This search aims to find which of 10 films that contain aluminium reaches an electron affinity of 4.131 eV, to within 0.050 eV. The calculations use PBE in GPAW, one crystal after another. The table below gathers the band gap of each candidate, taken from earlier calculations.

| candidate | crystal structure | film | band gap (eV) |
|---|---|---|---|
| AlBiO3(100) | C2/m | 11.8 Å | 2.47 |
| Al2Ga3As5(11-20) | R3m | 4.1 Å | 1.74 |
| ScAl3O6(10-10) | P-3m1 | 10.9 Å | 3.14 |
| AlIn2As3(100) | I-4m2 | 8.5 Å | 1.00 |
| Al2PN(110) | – | 8 Å, N at the surface | 0.54 |
| AlAgO2(11-20) | R-3m | 8.7 Å | 1.40 |
| Al5B5Sb2N8(11-20) | – | 7 Å, Sb at the surface | 1.07 |
| ScAlN2(11-20) | P3m1 | 5.0 Å | 1.69 |
| Al3InP4(11-20) | P3m1 | 9.9 Å | 1.63 |
| AlAs(110) | zinc blende | 18.2 Å | 0.97 |

In earlier calculations on films that contain aluminium, a larger band gap has mostly been accompanied by a smaller electron affinity, which gives the search a sensible direction.

1. The search starts with Al2PN(110), which gives 4.415 eV.
2. That is too high, so the next candidate should have a larger band gap: AlAs(110), with 0.97 eV. It gives 4.339 eV.
3. The value lies above the target. A larger band gap is needed, and AlAgO2(11-20), with 1.40 eV, gives 3.854 eV.
4. Drawing a straight line through the two latest results suggests a band gap of roughly 1.15 eV. The nearest remaining candidate is Al5B5Sb2N8(11-20), at 1.07 eV, which yields 3.869 eV.
5. Since the value is below the target, the search moves to a crystal with a smaller band gap, namely AlIn2As3(100) (1.00 eV), which gives 3.987 eV.

The search closes here with nothing found. The results so far, read together with the rule that guided each choice, place the wanted band gap between 0.97 eV and 1.00 eV. No candidate left to try lies in that range, and the closest any result came was AlIn2As3(100)'s 3.987 eV.